**Selection of crystals that contain oxygen by density**

The search seeks, among 10 crystals that contain oxygen, one with a density of 5.01 g/cm³ to within 0.09 g/cm³, calculating each candidate in turn with PET-OMat-S in UPET.

The candidates, with their known mean atomic mass:

\begin{tabular}{lrr}
\hline
candidate & structure & mean atomic mass (u) \\
\hline
VSnO4 & Pnc2 & 38.94 \\
CeVO4 & I4\_1/amd & 42.51 \\
ReMoO6 & P42\_12 & 47.27 \\
Hf2NbGeO8 & Pmm2 & 54.21 \\
LaFePO & P4/nmm & 60.43 \\
NbVO4 & Cmmm & 34.64 \\
Sr2CrMoO6 & Fm-3m & 41.92 \\
CoNi2WO6 & R3 & 45.62 \\
InPO4 & Pnma & 34.96 \\
Sr2VCrO6 & Fm-3m & 37.42 \\
\hline
\end{tabular}

Candidates are selected according to a trend among crystals that contain oxygen: earlier results show that a higher mean atomic mass mostly goes with a higher density. Calculation begins with LaFePO, whose density is 6.17 g/cm³. To lower the result, Hf2NbGeO8, with a lower mean atomic mass of 54.21 u, is calculated next: 8.05 g/cm³. The result for Hf2NbGeO8 moved away from the target, against the rule of thumb, so mean atomic mass is not the only factor. To lower the result, NbVO4, with a lower mean atomic mass of 34.64 u, is calculated next: 4.95 g/cm³. The search ends here, as this crystal fulfils the requirement.